### Among films that contain germanium, a crystal with the wanted surface energy

The surface energy of 11 films that contain germanium is calculated one by one with HSE06 in the unnamed plane-wave code until one comes within 0.05 J/m² of 0.81 J/m².

The following table lists the mean nearest-neighbour distance of each candidate, taken from earlier calculations.

```
candidate       crystal structure    film  mean nearest-neighbour distance (Å)
ZnGeO3(10-11)                 R-3   4.1 Å                                1.876
Ag2GeTeS2(100)               Imm2   6.2 Å                                2.350
In2GeTe(110)                I-42d   9.0 Å                                2.694
HfGeO4(101)                I4_1/a  13.2 Å                                1.815
Ga2GeTe(110)                I-42d   8.4 Å                                2.514
MgGeO3(10-11)                 R-3  12.3 Å                                1.858
GeSn4Te5(100)                  I4  19.7 Å                                2.908
CuGe2As3(010)                  Cc  17.8 Å                                2.372
SrGeF6(110)                 Fm-3m  14.9 Å                                1.868
CdGeN2(010)                Pna2_1   3.4 Å                                1.851
SrCoGe2O6(001)               C2/c   5.3 Å                                1.821
```

Since earlier results for films that contain germanium show that those with a larger mean nearest-neighbour distance mostly have a lower surface energy, the mean nearest-neighbour distance of each candidate offered a guide to where its surface energy would lie.

Starting with SrCoGe2O6(001), the calculation gives 0.99 J/m². This is too high, so a crystal with a larger mean nearest-neighbour distance is next: ZnGeO3(10-11), whose mean nearest-neighbour distance is 1.876 Å. It gives 0.82 J/m². With this, the search has found the crystal it was looking for after two runs.